### Tuning the band gap of Li2TaNbO6 (R-3) through the biaxial strain in the (0001) plane

The task is to find the biaxial strain in the (0001) plane at which Li2TaNbO6 (R-3) has a band gap of 2.87 eV, within 0.01 eV. Calculations with PBEsol, run in VASP 6.6.1, provide the answer. The available runs cover -2.4, -1.2, 0, +1.2 and +2.4 % and nothing in between.

A first run at +1.2 % returns 2.79 eV.

The result lies below the target, and one run cannot tell whether to raise or lower the setting. A second run at +2.4 % probes this and gives 2.74 eV.

A linear estimate from the last two results points to about -0.7 %. We run the nearest available setting, -1.2 %, and get 2.85 eV.

Drawing a straight line through the last two points puts the target near -1.9 %. The closest setting we can use is -2.4 %, and it yields 2.87 eV.

This result falls inside the tolerance, and the search stops here.